The question here is which of 16 indium-doped crystals has a substitution energy of 1.78 eV, within 0.10 eV. The substitution energy is calculated with PBEsol in VASP, one candidate at a time. Earlier calculations provide the change in volume per atom of each candidate, and we list these values here.

\begin{tabular}{lrrr}
\hline
candidate & crystal structure & defect & change in volume (\%) \\
\hline
Mg4ZnO5 & Immm & In-doped, cell of 50 atoms & 2.71 \\
ZnS & P6\_3mc & In-doped, cell of 32 atoms & 2.90 \\
WSiC2 & P3m1 & In-doped, cell of 32 atoms & 1.89 \\
Cu2AgSn & P-6m2 & In-doped, cell of 32 atoms & 0.14 \\
AlGaAsP & R3m & In-doped, cell of 28 atoms & 1.53 \\
HfTiSi2C4 & P3m1 & In-doped, cell of 32 atoms & 2.86 \\
HfSn3O8 & P2/m & In-doped, cell of 24 atoms & 1.49 \\
Ni2BiAs & P-6m2 & In-doped, cell of 32 atoms & -0.99 \\
Mo & bcc & In-doped, cell of 32 atoms & 0.81 \\
ZnAl2O4 & spinel & In-doped, cell of 28 atoms & 4.09 \\
AlGa3O6 & R3 & In-doped, cell of 40 atoms & 2.93 \\
MgSnO3 & R-3 & In-doped, cell of 40 atoms & 2.47 \\
Hf3Sn3N8 & R-3m & In-doped, cell of 28 atoms & 0.48 \\
MgZn5Se3S3 & P3m1 & In-doped, cell of 36 atoms & 2.42 \\
ZrZnO3 & R3c & In-doped, cell of 40 atoms & 2.25 \\
Mg3Sb2 & P-3m1 & In-doped, cell of 30 atoms & 0.78 \\
\hline
\end{tabular}

The choice is guided by a trend seen in earlier results for indium-doped crystals: a larger change in volume per atom mostly comes with a higher substitution energy. We begin with In-doped WSiC2, which gives 1.66 eV. The value lies below the target, so the next candidate should have a larger change in volume per atom. We choose In-doped ZrZnO3 (2.25 %) and obtain 1.81 eV. This crystal is the one we were looking for, found after two runs.